Among 8 films that contain boron, a crystal with a surface energy of 1.77 J/m² within 0.07 J/m² is sought. The surface energy is calculated for one candidate at a time, with r2SCAN+D3(BJ)-ATM in the unnamed code. The mean nearest-neighbour distance of each candidate is known from earlier calculations and is listed below.

```
candidate	crystal structure	film	mean nearest-neighbour distance (Å)
AlB2(10-11)	P6/mmm	18.3 Å	1.908
Ru2B3(10-10)	P6_3/mmc	5.0 Å	1.972
Ga2BSbAs2(11-20)	P3m1	7.8 Å	2.264
Al3InBAs5(11-20)	R3m	5.9 Å	2.314
BP(11-20)	R-3m	9.7 Å	1.819
CuBSe2(110)	I-42d	7.4 Å	2.102
BSbO4(110)	I4_1/amd	6.7 Å	1.590
VB2(10-11)	P6/mmm	11.7 Å	1.880
```

Among films that contain boron, a larger mean nearest-neighbour distance has mostly gone with a lower surface energy in earlier results. The choice of candidate is guided by this.

1. The first candidate is CuBSe2(110), with a calculated surface energy of 0.43 J/m².
2. With the result too low, BP(11-20) is calculated next, as its mean nearest-neighbour distance of 1.819 Å is smaller. The value obtained is 2.29 J/m².
3. A linear estimate from the last two results places the target at a mean nearest-neighbour distance near 1.898 Å. The closest remaining candidate is AlB2(10-11), at 1.908 Å, which yields 1.74 J/m².

This result is close enough to 1.77 J/m², and the crystal is taken as the one sought. In total, three runs were made.